Finding the pressure that gives K3Bi (Fm-3m) a chosen density

The task is to find the pressure that brings the density of K3Bi (Fm-3m) to 3.602 g/cm³, within 0.020 g/cm³. Each run is a PBEsol calculation in VASP. Runs are available only at 0, 0.5, 1 and 1.5 GPa.

The first run, at 0 GPa, gives 3.467 g/cm³.

So far the value is too low. We know that pressure raises the density. The search therefore moves to 1 GPa. The result is 3.706 g/cm³.

Fitting a straight line to the last two runs gives about 0.56 GPa. So the next run is at 0.5 GPa. It gives 3.592 g/cm³.

The result is close enough to 3.602 g/cm³. The search is complete after three runs.